I am looking for a crystal among 12 crystals of space group I4/mmm whose maximum zone-centre phonon frequency without LO shift is 161.2 cm⁻¹, give or take 10.0 cm⁻¹. Each candidate is calculated separately with PET-MAD-S 1.6 in UPET. Known values of the mean atomic mass for all candidates:

```
candidate   mean atomic mass (u)
Ti2Al12WMo                  43.7
Bi2SeO2                    105.8
ZrAl3                       43.0
ReGe2                      110.5
BaSn2P2                     87.3
V4Au5                      132.1
Ag5Br4F                     87.8
HfAgGe                     119.7
Rh2IrSn                    129.2
ZnAu2Sb2                   140.6
Zr2HfCN2                    66.8
V2In                        72.2
```

Earlier results for crystals of space group I4/mmm show that those with a higher mean atomic mass mostly have a lower maximum zone-centre phonon frequency without LO shift. This relation guides the choice among the candidates. First run: ReGe2, giving 243.6 cm⁻¹. Above the target, so next comes V4Au5, whose mean atomic mass is higher at 132.1 u. It gives 290.9 cm⁻¹. With V4Au5 the result moved away from the target. So mean atomic mass alone does not settle it, and I continue. Since the result is above the target, I picked a crystal with a higher mean atomic mass: ZnAu2Sb2, at 140.6 u. It gives 156.9 cm⁻¹. This is the crystal I was looking for, so the search ends here.